Search among crystals of space group Pm for a wanted minimum direct gap

Target minimum direct gap 0.869 eV, tolerance 0.070 eV, among 13 crystals of space group Pm. Calculations one candidate at a time, PBE in VASP. Formation energy of each candidate, from earlier calculations:

```
candidate    formation energy (eV/atom)
MgCd3SeS3                         -0.81
Na2BiH2I                          -0.37
ZrSn2N4                           -0.26
Zr2As3S12N                        -0.32
HfSn3O8                           -1.93
Zn2Cd2SeS3                        -0.66
HfSi2GeO8                         -2.48
Mg5ZnSe5S                         -1.17
Ga2Tl2SeS3                        -0.32
ScGa3In4N8                        -0.27
Al4In4SbAs7                       -0.31
Sc2AlGaN4                         -1.25
Mg3CdGe4O8                        -1.62
```

Among crystals of space group Pm, those with a higher formation energy have mostly had a smaller minimum direct gap in earlier results. The choice follows this trend.

Starting with ScGa3In4N8, the minimum direct gap comes out as 0.476 eV.

Being below the target, this result points to a crystal with a lower formation energy. MgCd3SeS3, whose formation energy is -0.81 eV/atom, gives 1.246 eV.

From a linear estimate the target lies at a formation energy of about -0.55 eV/atom. Zn2Cd2SeS3, with -0.66 eV/atom, comes nearest of those left and gives 0.870 eV.

The target was 0.869 eV, and this crystal meets it. Search stopped after three runs.